### Tuning the energy above the undeformed crystal of HfN (rock salt) by shear strain ε_xy

We want the shear strain ε_xy at which HfN (rock salt) has an energy above the undeformed crystal of 0.7 meV/atom, to within 0.2 meV/atom. To find it we run LDA in the unnamed plane-wave code at several settings. Calculations can be done at +0.29, +0.57, +0.86, +1.14, +1.43, +1.71 and +2 %, and at no other setting.

We start at +0.86 % and get 1.3 meV/atom.

Our last value was too high, and since the energy rises as the crystal is deformed further, we know where to look next. The run at +0.57 % gives 0.6 meV/atom.

That meets the target of 0.7 meV/atom within the tolerance, so no further runs are needed.